Problem: from 8 films with (100) faces, find a crystal with an ionisation energy of 5.328 eV (tolerance 0.040 eV). The ionisation energy is computed with PBE+D4 in VASP for one candidate at a time. All calculations used structures previously relaxed with PBEsol. For each candidate, the table lists the band gap obtained in earlier calculations.

\begin{tabular}{lrrr}
\hline
candidate & crystal structure & film & band gap (eV) \\
\hline
Ga3Sb2As(100) & I-4m2 & 8.4 Å & 0.445 \\
Al2O3(100) & C2/m & 11.5 Å & 4.426 \\
BaAl2Te4(100) & I422 & 8.5 Å & 2.070 \\
BaHCl(100) & P4/nmm & 4.3 Å & 3.861 \\
Ga2PN(100) & Pmn2\_1 & 5.2 Å & 1.555 \\
CsLaCdN2(100) & Cmc2\_1 & 7.4 Å & 0.298 \\
Mg5Zn10Te9Se6(100) & – & 11 Å, Se at the surface & 1.611 \\
MgZn2Te3(100) & – & 11 Å, Te at the surface & 2.006 \\
\hline
\end{tabular}

Among films with (100) faces, earlier results show a common trend: the larger the band gap, the higher the ionisation energy, in most cases. This trend directs the search.

1. For CsLaCdN2(100), chosen first, the result is 2.481 eV.
2. The last value is too low. Choosing a larger band gap leads to Al2O3(100), with a band gap of 4.426 eV, which gives 6.916 eV.
3. The value is too high. Moving to a smaller band gap, we calculate BaAl2Te4(100), whose band gap is 2.070 eV, and obtain 5.461 eV.
4. A linear estimate places the target near a band gap of 1.855 eV. The next candidate is MgZn2Te3(100) (2.006 eV), the closest of those remaining, with a result of 5.334 eV.

Since this value is within the tolerance of the target, the crystal is the one sought, found after four runs.